Task: among 9 crystals of two elements, find one with a bulk modulus of 41.8 GPa to within 2.0 GPa. Candidates are calculated one after another with Stillinger-Weber in LAMMPS.

The table below gives the mean nearest-neighbour distance of each candidate, taken from earlier calculations.

```
candidate    structure  mean nearest-neighbour distance (Å)
CdTe            P6_422                               2.8912
CdSe          wurtzite                               2.6196
HgTe            P6_422                               2.8654
HgTe       zinc blende                               2.7973
CdSe       zinc blende                               2.6197
HgS        zinc blende                               2.5366
ZnS                R3m                               2.3407
CdTe            P3_121                               2.8912
GaN        zinc blende                               1.9538
```

The choice is guided by earlier results for crystals of two elements, where a larger mean nearest-neighbour distance mostly came with a lower bulk modulus.

1. ZnS goes first and gives 79.9 GPa.
2. Since the value exceeds the target, the next candidate is HgS, whose mean nearest-neighbour distance is larger at 2.5366 Å. Its result is 68.6 GPa.
3. The last result is above the target, so the search moves to a larger mean nearest-neighbour distance. CdSe (zinc blende), with 2.6197 Å, gives 53.5 GPa.
4. Too high, so we chose HgTe (zinc blende), with a larger mean nearest-neighbour distance of 2.7973 Å. It gives 42.3 GPa.

That settles it: this is the crystal we were looking for.